# Al3GaIn2N6 (Cm): finding the strain along [100] under uniaxial stress that gives the wanted band gap

Target: a band gap of 1.374 eV for Al3GaIn2N6 (Cm), within 0.010 eV. To get there, the strain along [100] under uniaxial stress is changed and each run is calculated in VASP with PBEsol. Calculations are limited to -2.4, -1.2, 0, +1.2 and +2.4 %.

Starting at 0 %, the calculation gives 1.518 eV. Too high so far, and one run does not show which way to go. A second run at -1.2 % gives 1.582 eV. The last two runs, joined by a straight line, put the target near +2.7 %. Next is +2.4 %, the nearest available, with 1.377 eV. Close enough to 1.374 eV. Stopped after three runs.